Which number of layers gives CdH2O2 (P-3m1) the desired electron affinity

For CdH2O2 (P-3m1), we search for the number of layers that gives an electron affinity of 2.73 eV within 0.01 eV. The runs use rev-vdW-DF2 in VASP. Calculations are available only at 1, 2, 3 and 4 layers.

The search begins at 2 layers, with a result of 2.64 eV.

This is too low. One run does not show which way to go. A second run at 4 layers gives 2.73 eV.

The target is reached at 4 layers, with 2.73 eV. In total, we made two runs.